Using PBEsol in Quantum ESPRESSO, we compute the formation energy of 11 crystals of space group Pm one by one until a candidate reaches −0.719 eV/atom within 0.050 eV/atom.

The candidates and their known mean atomic mass are as follows.

| candidate | mean atomic mass (u) |
|---|---|
| Fe3NiB4 | 33.7 |
| NbVO5 | 32.0 |
| Al3In5Sb6P2 | 90.5 |
| Ga6Sb3As2P | 80.4 |
| AlGaIn2As4 | 78.3 |
| ZnGa2In2CuO8 | 44.7 |
| Zn3CdSeS3 | 60.5 |
| HfTiW2Si4 | 88.3 |
| Ni2PdPtSi2Ge2 | 77.5 |
| PdRu3SiGe3 | 82.0 |
| Ni3WSi3Ge | 64.6 |

We select candidates using earlier results for crystals of space group Pm, in which a higher mean atomic mass mostly accompanies a higher formation energy.

We start with AlGaIn2As4 and obtain a formation energy of −0.268 eV/atom. This is too high, so we turn to a crystal with a lower mean atomic mass: Ni3WSi3Ge, with a mean atomic mass of 64.6 u, gives −0.308 eV/atom. The value exceeds the target. We therefore choose ZnGa2In2CuO8, whose mean atomic mass is lower at 44.7 u, and obtain −1.546 eV/atom. From a straight line through the two most recent results, the target corresponds to a mean atomic mass of about 58.0 u. The closest remaining crystal is Zn3CdSeS3 (60.5 u), with a result of −0.725 eV/atom. This makes it the crystal sought, and the search stops here.